Here we ask which of 11 crystals of space group C2/m comes within 0.050 mₑ of an effective electron mass of 0.234 mₑ. Calculations with LAK in VASP are run for one candidate after another. The atomic positions and cell shapes were relaxed in advance, using PBEsol.

Earlier calculations give us a starting point: the minimum direct gap of each candidate, shown in the table below.

| candidate | minimum direct gap (eV) |
|---|---|
| ZnSnO3 | 1.7 |
| Ge2OF5 | 4.6 |
| CdPb5Te6 | 1.4 |
| ScAlN2 | 2.4 |
| TiZnO3 | 4.1 |
| Hf2Ti3O10 | 2.2 |
| Y2ScInN4 | 2.0 |
| Hf2Ge3O10 | 2.4 |
| Sc5Al2N7 | 2.0 |
| Y2ScAlN4 | 1.9 |
| Y2ScGaN4 | 2.0 |

Earlier results show that, for crystals of space group C2/m, the effective electron mass is mostly larger where the minimum direct gap is larger. This is the rule we use to pick candidates. We begin with TiZnO3, which gives 1.394 mₑ. The result is above the target. We therefore move to a smaller minimum direct gap and try CdPb5Te6 (1.4 eV), which gives 0.184 mₑ. With that, this crystal meets the target of 0.234 mₑ, and no further candidates need checking.